I sought, among 9 films with (101) faces, a crystal with an ionisation energy of 7.539 eV within 0.100 eV. The ionisation energy was computed with PBEsol in GPAW 26.7.0, one candidate at a time. For each candidate I already have the mean nearest-neighbour distance from previous calculations, which the following table lists.

<table>
<tr><th>candidate</th><th>crystal structure</th><th>film</th><th>mean nearest-neighbour distance (Å)</th></tr>
<tr><td>KInTe2(101)</td><td>I4/mcm</td><td>8.3 Å</td><td>2.93</td></tr>
<tr><td>GeO2(101)</td><td>rutile</td><td>9.7 Å</td><td>1.83</td></tr>
<tr><td>RbIn3Au2Te6(101)</td><td>–</td><td>8 Å, Au at the surface</td><td>2.77</td></tr>
<tr><td>SiO2(101)</td><td>rutile</td><td>4.5 Å</td><td>1.62</td></tr>
<tr><td>Bi2TeO2(101)</td><td>I4/mmm</td><td>3.8 Å</td><td>2.30</td></tr>
<tr><td>Cs2RbIn3Te6(101)</td><td>–</td><td>8 Å, Cs at the surface</td><td>2.96</td></tr>
<tr><td>InTlTe2(101)</td><td>I4/mcm</td><td>8.1 Å</td><td>2.88</td></tr>
<tr><td>SrCaF4(101)</td><td>P4/mmm</td><td>6.5 Å</td><td>2.37</td></tr>
<tr><td>RbK2In3Te6(101)</td><td>–</td><td>8 Å, K at the surface</td><td>2.94</td></tr>
</table>

In earlier results for films with (101) faces, the mean nearest-neighbour distance and the ionisation energy have mostly moved in opposite directions, a larger mean nearest-neighbour distance going with a lower ionisation energy. I follow this trend in picking the next candidate.

The first candidate is KInTe2(101), with an ionisation energy of 4.723 eV. The result is below the target. Moving to a smaller mean nearest-neighbour distance, I took GeO2(101), at 1.83 Å, which gives 7.351 eV. On a linear estimate, the target corresponds to a mean nearest-neighbour distance of about 1.75 Å. Among the candidates not yet tried, SiO2(101) is closest with 1.62 Å. Its result is 7.590 eV. This is the crystal I was looking for, so the search ends here, after three runs.